The task is to find which of 14 crystals that contain strontium reaches a bulk modulus of 125.75 GPa ±4.00 GPa. Candidates are run one by one with PET-OMat-S in UPET. Previous calculations provide the volume per atom for each candidate, listed below.

```
candidate   structure  volume per atom (Å³)
Ba3SrO4         Pm-3m                21.144
SrLaPd4Ge4     P4/mmm                20.144
SrPtSi3          I4mm                18.832
Sr2TiCrO6      P4/mmm                11.969
SrY2Si2          P4mm                36.743
BaSrAl2Pt2       Pmm2                26.440
Sr2PdWO6        Fm-3m                13.731
Sr4TeSe3        Pm-3m                33.097
RbKBaSr5         Amm2                60.991
SrZrGa2Pb2       Amm2                27.281
Sr6SbPN2       P4/mmm                27.363
SrCoCO2        P4/mmm                12.025
Sr2FeTeO6       Fm-3m                13.172
Sr3Ru2S7         C2/m                21.926
```

Going by past results for crystals that contain strontium, those with a larger volume per atom mostly show a lower bulk modulus, and the candidate is chosen accordingly.

I started with SrY2Si2. Its bulk modulus comes out as 29.14 GPa. Too low. A smaller volume per atom should help, so the next candidate is Sr2TiCrO6, with a volume per atom of 11.969 Å³. It gives 156.96 GPa. By a linear estimate the target needs a volume per atom of about 18.018 Å³. I ran SrPtSi3 (18.832 Å³), the nearest remaining, and got 96.17 GPa. Linear estimate: the target sits at a volume per atom near 15.493 Å³. Of the remaining candidates, Sr2PdWO6 (13.731 Å³) is closest, giving 127.34 GPa. So the answer is Sr2PdWO6, with 127.34 GPa for a target of 125.75 GPa, found in four runs.